**Tuning the lattice parameter b of Si2GeO6 (C222) by pressure**

We look for the pressure at which the lattice parameter b of Si2GeO6 (C222) reaches 9.0518 Å, within 0.0200 Å, using PBEsol in VASP. Any run has to use one of 0, 2.5, 5 and 7.5 GPa.

First, at 7.5 GPa: 8.7081 Å. So far the result is too low. Given that pressure usually shortens the lattice parameters, 5 GPa is the natural next step, and it gives 8.8395 Å.

From a straight line through the two latest results, the target should lie near 1.0 GPa. The closest setting, 0 GPa, gives 9.0475 Å. That is close enough to the target of 9.0518 Å, and the search stops here.

The runs described above are listed below in the order they were made.

| pressure (GPa) | b (Å) |
|---|---|
| 7.5 | 8.7081 |
| 5 | 8.8395 |
| 0 | 9.0475 |